The question is which of 11 crystals that contain sulfur has a band gap of 0.380 eV, within 0.050 eV. The band gap is calculated with PBE in CP2K, one candidate at a time. The input structures had been relaxed with r2SCAN. The mean atomic masses of all candidates are known in advance. They are shown below.

```
candidate    structure  mean atomic mass (u)
Rh3Pb2S2          R-3m                   112
Mg3Zn2Cd3S8         Pm                    50
CdS           wurtzite                    72
GaIn2S3           Immm                    66
Cd3Pb3Se4S2       P4mm                   112
GeSb2Te2S2       I-4m2                    91
KNiPS4        P4_2/mnm                    37
Sn4Te2SeS           Pm                   105
Cd3Hg3Te5S        Pmmm                   134
Zn2Cd4Se3S3       P3m1                    76
Cd6Te4SeS           P3                   108
```

Earlier results for crystals that contain sulfur show a trend. Those with a higher mean atomic mass mostly have a smaller band gap. This trend guides the choice of candidates.

The first crystal tried is Rh3Pb2S2, with a band gap of 0.000 eV.

This is too low. So a crystal with a lower mean atomic mass is next: Sn4Te2SeS, with 105 u. It gives 0.572 eV.

The linear estimate for the mean atomic mass is about 107 u. Of the remaining crystals, Cd6Te4SeS is closest, at 108 u. The value is 0.398 eV.

This crystal meets the target. No further candidates were checked.